# Strain along [001] under uniaxial stress as a means of fixing the minimum direct gap of Na2O (antifluorite)

Target: a minimum direct gap of 3.69 eV ± 0.01 eV for Na2O (antifluorite). Parameter varied: strain along [001] under uniaxial stress. Method: G0W0@PBE, VASP. The crystal structures had been relaxed beforehand with PBEsol. Only the settings -3, -2, -1 and 0 % are available for the calculations.

The first run is made at -2 % and gives 3.72 eV.

Too high. To learn which direction lowers it, the next run is at 0 %, which gives 3.66 eV.

A straight line through the last two runs reaches the target at about -1.0 %. The nearest available setting is -1 %, which gives 3.69 eV.

The result agrees with the target of 3.69 eV to within the tolerance, so the search is complete after three runs.